Our goal was a band gap of 2.09 eV, within 0.02 eV, for AlGaIn2O6 (R3). The question was which pressure gave this, and we found out by calculation with PBE+D4 in VASP. We did not relax the structures in this step. They had already been relaxed with PBE. We restricted ourselves to 0, 2.5, 5, 7.5 and 10 GPa, because no calculations could be carried out at any other setting.

We began with a run at 0 GPa, which gave 1.96 eV. We had started at one end of the range, and the result there was already too low. Because no setting lay further out on that side, the search could only continue in the other direction. The next run used 2.5 GPa and returned 2.06 eV. We had moved the right way but not far enough. The next run, further on at 7.5 GPa, gave 2.22 eV. The target lay between the results at 2.5 GPa and 7.5 GPa, so we tried 5 GPa, which lies between them. It gave 2.14 eV. Neither 2.5 GPa nor 5 GPa gave a result within the tolerance, although the target of 2.09 eV fell between them, and no setting lay between these two. The best we could do was 2.5 GPa, at 2.06 eV. Drawing a straight line between the two results, we estimated that the target would be reached at about 3.4 GPa.